**Band gap of Al3GaCd2S8 (C2) against biaxial strain in the (010) plane, aiming for a target value**

This search looks for the biaxial strain in the (010) plane giving Al3GaCd2S8 (C2) a band gap of 2.71 eV, with a tolerance of 0.02 eV. Each run is an r2SCAN calculation in VASP 6.6.1. Runs can only be done at 0, +1.5, +3 and +4.5 %. Nothing in between is available.

Starting at 0 %, the result is 3.12 eV. As the opening run used the end-most setting and the result was too high, the search can only go one way from here. +1.5 % gave 2.99 eV.

The last two runs, joined by a straight line, point to roughly +4.7 %. Running at +4.5 %, the nearest available, gives 2.70 eV. That is near enough to 2.71 eV. Search finished after three runs.